We have 10 crystals of space group R-3m that contain sulfur, and we want the one whose lattice parameter a comes to 4.337 Å, give or take 0.030 Å. Each candidate gets its own rVV10 calculation in the unnamed plane-wave code.

To guide the choice we have the mean atomic mass for all candidates, as listed here.

\begin{tabular}{lr}
\hline
candidate & mean atomic mass (u) \\
\hline
PbAs2Te2S2 & 97 \\
MnS2 & 40 \\
Bi2Te2S & 141 \\
Bi2Sb2S3 & 108 \\
GeSnSb4S8 & 67 \\
Sb2P2S3 & 57 \\
SnS2 & 61 \\
PbBi2Te2S2 & 135 \\
Ga2S3 & 47 \\
PbSb2Te2S2 & 110 \\
\hline
\end{tabular}

For crystals of space group R-3m that contain sulfur, earlier results suggest that a higher mean atomic mass mostly goes with a larger lattice parameter a. That tells us which candidate to try.

First up is Ga2S3, with a lattice parameter a of 3.603 Å. This is below the target. The next crystal is PbSb2Te2S2, whose mean atomic mass of 110 u is higher. It gives 4.248 Å. As the result falls short of the target, PbBi2Te2S2, with a higher mean atomic mass of 135 u, is calculated next and gives 4.317 Å. This is the one, so we stop the search here.